Al4Sb3P (P-43m): which biaxial strain in the (001) plane gives a minimum direct gap of 0.709 eV, to within 0.010 eV? Calculations with PBEsol in GPAW should answer this. We are restricted to -3, -2, -1 and 0 %. Any other setting cannot be run.

Starting at -1 % gives 0.797 eV. The value is too high, but a single run gives no direction. Tried 0 % next and got 0.884 eV. Drawing a straight line through the last two points puts the target near -2.0 %. The closest setting on offer is -2 %. Result: 0.707 eV. 0.707 eV at -2 % meets the target of 0.709 eV. Done in three runs.

All runs described above are listed below in the order in which they were made.

```
strain (%)  minimum direct gap (eV)
-1                            0.797
0                             0.884
-2                            0.707
```